Finding a crystal with a specified heat capacity at 300 K among crystals of three elements

Among 12 crystals of three elements, one with a heat capacity at 300 K of 24.3 J/(K·mol of atoms) (within 0.2 J/(K·mol of atoms)) is sought. Candidates are calculated one after the other with LDA in VASP.

For each candidate, mean nearest-neighbour distance is already known from earlier calculations and is listed here:

| candidate | structure | mean nearest-neighbour distance (Å) |
|---|---|---|
| LiGa2Ir | Heusler | 2.5846 |
| LiPd2Ge | Heusler | 2.5745 |
| HfPtSi | half-Heusler | 2.6016 |
| MgPtSb | half-Heusler | 2.6997 |
| CuScO2 | R-3m | 1.8701 |
| B4As3N | P-43m | 1.8213 |
| LiAlCu2 | Heusler | 2.4918 |
| Pb4TeSe3 | Pm-3m | 3.0699 |
| NaCoO2 | R-3m | 1.9981 |
| LiZnN | half-Heusler | 2.0764 |
| Zn3BeSe4 | P-43m | 2.3013 |
| Sr2NCl | R-3m | 2.6887 |

Among crystals of three elements, mean nearest-neighbour distance and heat capacity at 300 K mostly rise together according to earlier results. This trend was used to pick the next candidate. A first calculation for Sr2NCl yields 23.4 J/(K·mol of atoms). Too low a value is obtained, so the search moves to a larger mean nearest-neighbour distance. MgPtSb, at 2.6997 Å, gives 24.3 J/(K·mol of atoms). This crystal meets the tolerance and is the one that was looked for.